The aim is a volume per atom of 15.260 Å³ (tolerance 0.060 Å³) for Hf4Mo2BN (P-3m1), to be reached by adjusting the pressure. All runs are carried out with UPET 0.3.1 at the PET-OMAD-S level. No settings other than 0, 4, 8 and 16 GPa are available for runs.

Starting at 0 GPa, the calculation yields 15.631 Å³. So far the value is too high. It is known that pressure lowers the volume per atom, and the search is therefore moved to 4 GPa, where 15.281 Å³ results. Agreement with the target within the tolerance is reached, and the search is closed, two runs having been made.